The aim is to find which of 10 crystals of two elements has a Fermi velocity of 10.96 ×10⁵ m/s, within 0.30 ×10⁵ m/s. The Fermi velocity is calculated with SCAN in GPAW 26.7.0, one candidate at a time. Before the calculations, each structure was relaxed with r2SCAN+D3(BJ).

The mean atomic mass of each candidate is already known:

| candidate | mean atomic mass (u) |
|---|---|
| TaS2 (CdI2 type) | 81.69 |
| GaTe (NiAs type) | 98.66 |
| BiI (rock salt) | 167.94 |
| TaO2 (CdI2 type) | 70.98 |
| ZrSe2 (fluorite) | 83.06 |
| ZrTe2 (CdI2 type) | 115.47 |
| BiI (P6_3/mmc) | 167.94 |
| BiI (CsCl type) | 167.94 |
| GaTe (zinc blende) | 98.66 |
| TiSe2 (CdI2 type) | 68.60 |

In crystals of two elements, earlier results link a higher mean atomic mass mostly to a higher Fermi velocity. This trend guides which candidate comes next. The first candidate is TaS2, with a Fermi velocity of 5.30 ×10⁵ m/s. The result is too low. Next is BiI (rock salt), whose mean atomic mass is higher (167.94 u), giving 11.12 ×10⁵ m/s. The result meets the target of 10.96 ×10⁵ m/s within tolerance, and the search ends with this crystal after two runs.